## Screening crystals that contain tin by bulk modulus

Which of 11 crystals that contain tin has a bulk modulus of 56 GPa, within 4 GPa? The bulk modulus is calculated with SevenNet-0 in SevenNet 0.13.0, one candidate at a time.

Earlier calculations give the volume per atom of each candidate:

```
candidate      structure  volume per atom (Å³)
Sn4Te2SeS           C2/m                 29.40
MgZnSn2As4          Ama2                 27.56
ZnSnTeSe             R3m                 28.47
Hf6SiSnO16          C2/m                 12.11
Cu2AuPd6Sn3         Pmmm                 16.34
HfSnSO2           P4/mmm                 17.14
AlInCu2Sn2O8        C2/m                 12.33
CaCu2Sn2            C2/m                 21.64
Mg6CdSn           P4/mmm                 22.47
Zr2Sn2Te3SeS4         Cm                 28.27
Ge4Sn3Pb            Amm2                 30.98
```

The choice is guided by earlier results for crystals that contain tin: where the volume per atom is larger, the bulk modulus is mostly lower. Starting with Zr2Sn2Te3SeS4 gives 24 GPa. That is too low, so the next candidate has a smaller volume per atom: Mg6CdSn, at 22.47 Å³. It gives 39 GPa. The last two results, joined by a straight line, reach the target at a volume per atom of about 15.90 Å³. Of those left, Cu2AuPd6Sn3 (16.34 Å³) is closest. It gives 132 GPa. By a straight line through the two latest results, the target lies near a volume per atom of 21.35 Å³. CaCu2Sn2, at 21.64 Å³, is nearest and gives 58 GPa. This crystal meets the target of 56 GPa, and the search ends after four runs.